Which of these 14 crystals of space group R-3m reaches a transverse speed of sound of 1.729 km/s, to within 0.080 km/s? Candidates were calculated one by one, r2SCAN in the unnamed code.

Candidates with their known mean atomic mass:

| candidate | mean atomic mass (u) |
|---|---|
| SrSi2 | 47.93 |
| ScInN2 | 46.95 |
| AlGaAu | 97.89 |
| InAgS2 | 71.70 |
| AlGaAu2O4 | 69.33 |
| Ta2Mo3 | 129.95 |
| AlRh | 64.95 |
| In2SbP | 95.59 |
| NaSbSe2 | 75.67 |
| NaBiSe2 | 97.48 |
| LiBiTe2 | 117.78 |
| MgSn2Bi2 | 135.94 |
| HfZn3Al3 | 65.08 |
| NaAsSe2 | 63.96 |

For crystals of space group R-3m, previous results show a trend: higher mean atomic mass, mostly lower transverse speed of sound. The choice of candidates follows it.

The first run, for AlGaAu2O4, gives 2.614 km/s.

The result is too high. AlGaAu, whose mean atomic mass is 97.89 u and so higher, gives 1.931 km/s.

Above target, so the next candidate has a higher mean atomic mass: LiBiTe2 at 117.78 u. It gives 1.703 km/s.

This crystal meets the target within the tolerance. Total: three runs.